Which of 14 crystals of space group P-6m2 that contain sulfur has a density of 5.774 g/cm³, within 0.200 g/cm³? The density is calculated with PBE in VASP, one candidate at a time. Below, each candidate is listed with its known mean atomic mass.

| candidate | mean atomic mass (u) |
|---|---|
| V3MoS8 | 42.1 |
| CsTaS2 | 94.5 |
| Mg3BeS | 22.8 |
| As5S | 67.8 |
| Zr2SeS2 | 65.1 |
| In2S | 87.2 |
| MgS3 | 30.1 |
| MgCd2S3 | 57.6 |
| ZrGa2S2 | 59.0 |
| CsPtS | 120.0 |
| Ge4S | 64.5 |
| ScPt3S | 132.5 |
| Zn2BeTeS2 | 55.2 |
| ScSbS3 | 52.6 |

For crystals of space group P-6m2 that contain sulfur, earlier results link the mean atomic mass to the density: where the mean atomic mass is higher, the density is mostly higher. The choice of candidates follows this.

First, Ge4S is calculated: 4.205 g/cm³.

Too low, so the search moves to a higher mean atomic mass. CsTaS2, with 94.5 u, gives 6.955 g/cm³.

Linear estimation places the target at a mean atomic mass near 81.6 u. Among the candidates left, In2S lies nearest, at 87.2 u, and its result is 4.258 g/cm³.

The results so far and the rule guiding the search place the wanted crystal at a mean atomic mass between 87.2 u and 94.5 u. No untried candidate falls in this range. The closest result was that of CsTaS2, at 6.955 g/cm³.